Searching crystals of two elements for a target heat capacity at 300 K

The aim is to find, among 13 crystals of two elements, one with a heat capacity at 300 K of 24.97 J/(K·mol of atoms) (tolerance 0.20 J/(K·mol of atoms)). Each candidate is calculated in turn with PBEsol in VASP 6.6.1.

Each candidate's volume per atom, from earlier calculations:

| candidate | volume per atom (Å³) |
|---|---|
| AlRh (CsCl type) | 13.129 |
| AlCu (WC type) | 13.266 |
| LuAg2 (I4/mmm) | 19.531 |
| BaCd (CsCl type) | 35.653 |
| Zr3Sn (Pm-3n) | 21.598 |
| ZnS (P6_3mc) | 19.242 |
| Be5Pd (F-43m) | 8.784 |
| RuTe2 (Pa-3) | 21.593 |
| Na2Te (antifluorite) | 31.589 |
| LaSe (rock salt) | 27.258 |
| Pd3Sn (Cu3Au type) | 15.692 |
| CoSi (P2_13) | 10.548 |
| Pd3Rh (Cu3Au type) | 14.261 |

For crystals of two elements, earlier results mostly pair a larger volume per atom with a higher heat capacity at 300 K, and this guides the search.

First up is AlCu: 23.74 J/(K·mol of atoms). Since the value is too low, we pick ZnS with its larger volume per atom (19.242 Å³) and obtain 22.59 J/(K·mol of atoms). ZnS took the value further from the target despite its volume per atom, so the rule of thumb has limits here. We continue. Since the value is too low, we pick LaSe with its larger volume per atom (27.258 Å³) and obtain 24.89 J/(K·mol of atoms). The target, 24.97 J/(K·mol of atoms), is met within tolerance, so the search ends with this crystal after three runs.